# Which of the films that contain niobium reaches a given density of states near the Fermi level

The runs below search 15 films that contain niobium for one whose density of states near the Fermi level is 0.484 states/eV per atom, allowing 0.020 states/eV per atom either way. Each run covers one candidate and uses PBEsol in GPAW 26.7.0. Listed below is the mean nearest-neighbour distance for each candidate, known from calculations carried out earlier.

```
candidate       crystal structure                     film  mean nearest-neighbour distance (Å)
Nb2C(100)                    Pnma                   16.3 Å                               2.1431
TiNbO4(100)                 I-4m2                    3.9 Å                               1.8628
Ta5NbC6(100)                 C2/m                   14.2 Å                               2.1759
NbWGe4(110)                  C2/m                    6.2 Å                               2.6346
Nb2WMo2(110)                 C2/m                    8.5 Å                               2.6137
NbCo3(111)             Cu3Au type                    4.1 Å                               2.4224
Ti2NbN3(001)               I4/mmm                    6.4 Å                               2.0758
TaNbN(11-20)                 P3m1                    7.7 Å                               2.0835
TiNbC2(11-20)                R-3m                    9.3 Å                               2.1178
Nb4GaSe8(001)               F-43m                    5.2 Å                               2.5109
NbC(10-10)              NiAs type                   10.7 Å                               2.1780
TaNbSe8(100)                 P422                    5.9 Å                               2.4832
NbWSi2Ge2(100)               C2/m                    8.1 Å                               2.5796
NbWMo3C5(010)                   –  14 Å, Nb at the surface                               2.1507
TaNbC2(010)                  C2/m                    6.3 Å                               2.1195
```

The choice of candidates is guided by earlier results for films that contain niobium. In these, a larger mean nearest-neighbour distance has mostly come with a higher density of states near the Fermi level.

The first candidate is NbCo3(111), and its density of states near the Fermi level comes out as 1.947 states/eV per atom. Too high, so the next choice is TiNbO4(100), whose mean nearest-neighbour distance is smaller (1.8628 Å). The result is 0.387 states/eV per atom. Too low, so the next choice is Ti2NbN3(001), whose mean nearest-neighbour distance is larger (2.0758 Å). The result is 0.351 states/eV per atom. Ti2NbN3(001) did not follow the rule of thumb: its result lies further from the target. The mean nearest-neighbour distance is therefore not all that matters. The search goes on. To bring the result up, the search picks a crystal with a larger mean nearest-neighbour distance: NbWMo3C5(010) (2.1507 Å). It gives 0.368 states/eV per atom. The last result is too low, so a crystal with a larger mean nearest-neighbour distance is next: NbC(10-10), whose mean nearest-neighbour distance is 2.1780 Å. It gives 0.493 states/eV per atom. The search stops here, since this crystal is the one that was looked for.